This section looks for the biaxial strain in the (0001) plane that gives AlGaIn2O6 (R3) a band gap of 3.34 eV, within 0.03 eV. All runs use HSE06@PBE in GPAW. The crystal structures had been relaxed with PBEsol before these calculations. Calculations are available only at -1.2, 0, +1.2 and +2.4 %.

The first run is at 0 %. It gives 3.68 eV. This is above the target. A second point is needed to see the trend. At +1.2 % the value is 3.51 eV.

The last two runs define a straight line. It meets the target at about +2.4 %. The next run is at +2.4 %, the nearest available setting, and gives 3.32 eV. The tolerance is met. The search took three runs in total.